### The biaxial strain in the (0001) plane at which InAlN2 (P3m1) reaches a target band gap

This section searches for the biaxial strain in the (0001) plane that brings the band gap of InAlN2 (P3m1) to 2.13 eV, within 0.01 eV. All runs use HSE06@PBE in GPAW 26.7.0. Before these calculations, we relax the crystal structures with LDA. Only the settings -1.5, -0.75, 0, +0.75 and +1.5 % are open to us for calculations.

The first run, at 0 %, gives 2.15 eV.

This is too high, and one run does not show which way to move, so we make a second run at -0.75 %. It gives 2.13 eV. Since the value is within the tolerance, the search ends.